Crystals of space group P6_3/mmc screened for formation energy

The task is to find which of 12 crystals of space group P6_3/mmc has a formation energy of -0.49 eV/atom, within 0.05 eV/atom. The formation energy is calculated for one candidate at a time with SCAN in VASP.

Candidates and their known mean atomic masses:

| candidate | mean atomic mass (u) |
|---|---|
| AlN | 20.5 |
| CaHCl | 25.5 |
| Ta2Sn | 160.2 |
| ScRu2 | 82.4 |
| ZrRu2 | 97.8 |
| NbIr3 | 167.4 |
| ZrAlNi2 | 58.9 |
| CaHI | 56.0 |
| NaLiO | 15.3 |
| ZrNi2Sn | 81.8 |
| NbPt3 | 169.5 |
| CaHBr | 40.3 |

Earlier results for crystals of space group P6_3/mmc show that those with a higher mean atomic mass mostly have a higher formation energy. This guides the choice of candidates.

Starting with AlN, the result is -1.60 eV/atom. Since the value is below the target, ZrRu2 is chosen next for its higher mean atomic mass of 97.8 u. It yields -0.48 eV/atom. This meets the target of -0.49 eV/atom, so the search ends with this crystal after two runs.